The aim is to find the biaxial strain in the (001) plane at which PbTiO3 (P4mm) has a minimum direct gap of 2.80 eV to within 0.01 eV, using PBEsol in GPAW. Relaxation of the structures had been done with PBE ahead of these runs. Only -1, -0.5, 0, +0.5 and +1 % can be used as settings for the runs.

The run at 0 % comes out at 2.72 eV. This falls short of the target. To find the direction, a second run at -1 % was needed, and it gives 2.65 eV. Linearly, the target should lie near +1.14 %. The closest setting available is +1 %, and it gives 2.79 eV. That is within the tolerance of the target, so the search stops here.